At which thickness of a film with (0001) faces does the mean nearest-neighbour distance of AlGaO3 (R-3) reach 1.8002 Å within 0.0030 Å? Determined by calculations with PET-MAD-S 1.6+D3(BJ) in UPET 0.3.1. Of all settings, only 4.4, 8.8, 13.3 and 17.7 Å can be used for runs.

At 8.8 Å the value is 1.8459 Å.

Too high, direction unknown from one run. Second run at 4.4 Å gives 1.8001 Å.

That matches 1.8002 Å within tolerance, and the search stops here, after two runs.